The question here is which of 8 crystals that contain lanthanum has an effective hole mass of 9.211 mₑ, within 0.300 mₑ. We calculate the effective hole mass one candidate at a time with mBJ in VASP 6.6.1. One thing to keep in mind is that the structures were relaxed with PBEsol before these calculations were done.

We start from what earlier calculations tell us about the minimum direct gap of each candidate:

```
candidate	structure	minimum direct gap (eV)
LaScO3	P-3m1	4.03
LaLuO3	R-3c	3.79
LaScNb2O8	I-4	4.38
LaYO3	P-3m1	5.12
LaLuO3	P-3m1	5.16
LaY5Ta2O14	C2/m	4.68
LaSF	P4/nmm	2.41
KLaHf2O6	Amm2	3.85
```

We can use a trend from earlier results: among crystals that contain lanthanum, the minimum direct gap and the effective hole mass mostly rise together. So when the effective hole mass should be larger, we pick a candidate whose minimum direct gap is larger. We start with LaY5Ta2O14, and its effective hole mass comes out as 2.250 mₑ. This is below the target. The next crystal is LaLuO3 (P-3m1), whose minimum direct gap of 5.16 eV is larger. It gives 9.257 mₑ. So this crystal is the one we wanted, and we are done.